This section searches 10 crystals of space group P6/mmm for one with a formation energy of -0.7182 eV/atom, within 0.0300 eV/atom, calculating one candidate at a time with PET-OMAD-S in UPET.

Listed below is the mean nearest-neighbour distance for each candidate, as found in earlier calculations.

```
candidate  mean nearest-neighbour distance (Å)
ScH2Cl                                  2.1331
LaAg3Si2                                2.7255
YH2Cl                                   2.2976
HfTa3B8                                 1.9954
SrAg5                                   2.8746
BaSrAu10                                2.8698
BaSrHg10                                3.1056
KYAu10                                  2.8400
LaH2Cl                                  2.4627
LaZn5                                   2.6802
```

For crystals of space group P6/mmm, earlier results point to a trend: a larger mean nearest-neighbour distance mostly comes with a higher formation energy. The choice of candidates follows it.

1. First comes YH2Cl, whose formation energy comes out as -1.1417 eV/atom.
2. For LaAg3Si2, chosen for its larger mean nearest-neighbour distance of 2.7255 Å after a result that was too low, the calculation gives -0.2016 eV/atom.
3. A straight line through the last two results puts the target at a mean nearest-neighbour distance of about 2.4904 Å. Of the candidates left, LaH2Cl comes nearest (2.4627 Å), and it gives -1.0394 eV/atom.
4. According to a straight line through the last two results, the target corresponds to a mean nearest-neighbour distance near 2.5635 Å. LaZn5, whose mean nearest-neighbour distance of 2.6802 Å is closest among those left, yields -0.2761 eV/atom.

No untried candidate has a mean nearest-neighbour distance between 2.4627 Å and 2.6802 Å, which is where the results and the search rule place the wanted crystal. The search therefore stops here. Of the crystals computed, LaH2Cl came closest, with -1.0394 eV/atom.